# Thickness of a film with (0001) faces and the work function of TaGe2 (P6_222)

The question here is at which thickness of a film with (0001) faces the work function of TaGe2 (P6_222) comes within 0.002 eV of 4.435 eV. I answered it with r2SCAN+rVV10 calculations in VASP 6.6.1. For the structures I relied on a prior relaxation with PBEsol. My runs can be set up at 4.5, 6.7, 9 and 11.2 Å and nowhere else.

The first run, at 6.7 Å, gives 4.410 eV.

The value is too low. With a single run the direction is not yet clear, so I tried 9 Å next, which gives 4.429 eV.

Since the step went the right way but stopped short, I continued to 11.2 Å, which gives 4.435 eV.

That result lies close enough to the target of 4.435 eV, and the search stops after three runs.